The volume per atom of Ga5InAs6 (P3m1) is to be brought to 24.09 Å³, within 0.02 Å³, by a suitable choice of strain along [0001] under uniaxial stress. The calculations use GFN1-xTB in tblite 0.8.0. The choice is limited to -3, -2, -1 and 0 %, since these are the only settings at which runs can be made.

The result of the first run, at 0 %, is 24.23 Å³. It is known that stretching a crystal usually gives it more volume. As the value obtained so far is too high, the search moves to -1 %, and the result there is 24.10 Å³. This is close enough to the target to fall within the tolerance, and the search finishes with two runs.